The question is which biaxial strain in the (0001) plane brings the volume per atom of MoSe2 (P6_3/mmc) to 18.72 Å³, within 0.07 Å³. Calculations with LDA in GPAW answer it. The available settings are -2.4, -1.2, 0, +1.2 and +2.4 %. No others can be run.

At 0 %, the first result is 19.36 Å³. The value so far is too high. It is known that stretching a crystal usually gives it more volume. This points to -2.4 %. The run there gave 18.67 Å³. This is close enough to 18.72 Å³. The search is complete. Exactly 18.72 Å³ corresponds to about -2.23 %, by interpolation between runs.